For Si3Ge4Sn (I-42m), the mean nearest-neighbour distance is to reach 2.4508 Å, within 0.0005 Å. The shear strain between [001] and [110] needed for this is found with PBE calculations in VASP. Values can be obtained at 0, +1.2, +2.4 and +3.6 %, but not in between.

The first setting is 0 %. It gives 2.4608 Å. Too high a result at the end of the range leaves only one direction open. The first run gave such a result. The next run therefore uses +1.2 %. It yields 2.4570 Å. A linear estimate from the last two runs puts the target near +3.2 %. The closest available setting is +3.6 %, which gives 2.4508 Å. This lies close enough to the target of 2.4508 Å. The search stops after three runs.

For reference, the runs are listed below in the order in which they were made.

| strain (%) | mean nearest-neighbour distance (Å) |
|---|---|
| 0 | 2.4608 |
| 1.2 | 2.4570 |
| 3.6 | 2.4508 |